**Finding the share of Hf replaced by Zr at which CaHfTe3 (Pnma) reaches a target lattice parameter a**

Calculations with PET-MAD-S 1.6 in UPET 0.3.1 were used to determine the share of Hf replaced by Zr at which CaHfTe3 (Pnma) attains a lattice parameter a of 7.9187 Å, within 0.0030 Å. Within this study, runs can be made at 0, 25, 50, 75 and 100 % and at no other setting.

Starting from 50 %, we obtain 7.9098 Å.

To establish a direction after this too-low value, we calculated at 100 %, obtaining 7.9337 Å.

From a straight line through the two most recent points, the target lies at roughly 69 %. At 75 %, the closest setting available, we obtain 7.9236 Å.

No setting reached the target of 7.9187 Å. The neighbouring settings 50 % and 75 % bracket it, but neither result lies within the tolerance. The closest is 75 %, with 7.9236 Å, and linear interpolation between the two results places the target at about 66 %.